We searched 12 crystals that contain magnesium for one with a band gap of 1.46 eV, to within 0.20 eV. Candidates were calculated one after the other with PBE+D3 in CP2K 2026.2. For all candidates, the mean atomic mass is already known. The values are given in the following table.

\begin{tabular}{lrr}
\hline
candidate & structure & mean atomic mass (u) \\
\hline
Sr2Li2Mg2O5 & P-3m1 & 28.9 \\
Ca2Li2Mg2O5 & P-3m1 & 20.2 \\
MgInAg2 & Heusler & 88.7 \\
MgCdCl4 & C2/m & 46.4 \\
Mg2CdP2 & P-4m2 & 44.6 \\
MgZnO2 & Cmmm & 30.4 \\
Mg2Cd2Te3Se & C2 & 91.9 \\
CaMgCl4 & C2/m & 34.4 \\
MgGeO3 & Pnma & 29.0 \\
MgTe & P6\_422 & 76.0 \\
Mg3Zn4O7 & R3m & 31.9 \\
CaMg2N2 & P-3m1 & 23.3 \\
\hline
\end{tabular}

The choice is guided by earlier results for crystals that contain magnesium: those with a higher mean atomic mass mostly have a smaller band gap.

1. The first candidate is MgZnO2, whose band gap comes out as 1.92 eV.
2. This is too high, so the next candidate should have a higher mean atomic mass. We chose CaMgCl4, with a mean atomic mass of 34.4 u, which gives 4.64 eV.
3. The result for CaMgCl4 moved away from the target, against the rule of thumb, so the mean atomic mass is not all that matters here. The search continues nonetheless. Since the result is too high, we moved to a higher mean atomic mass and calculated MgInAg2 (88.7 u), obtaining 0.00 eV.
4. A straight line through the last two results puts the target at a mean atomic mass of about 71.6 u. Of the candidates left, MgTe comes nearest (76.0 u), and it gives 1.39 eV.

With this result, the crystal is identified after four runs.